Among 8 crystals with the rock-salt structure, I looked for one with a shear modulus of 37 GPa, within 6 GPa, calculating the shear modulus with rSCAN in VASP for one candidate at a time. Earlier calculations provide the mean nearest-neighbour distance for all of the candidates, which I list here.

```
candidate,mean nearest-neighbour distance (Å)
HfN,2.2535
VN,2.0485
TiN,2.1155
BaTe,3.5436
ZrAs,2.7267
BaO,2.7676
ZrN,2.2909
CaO,2.3976
```

To choose the next candidate, I relied on earlier results for crystals with the rock-salt structure: those with a larger mean nearest-neighbour distance mostly show a lower shear modulus. Starting with VN, I obtained a shear modulus of 176 GPa. The result being too high, the next candidate was BaO, which has a larger mean nearest-neighbour distance (2.7676 Å). It gave 38 GPa. This crystal is therefore the one sought, found after two runs.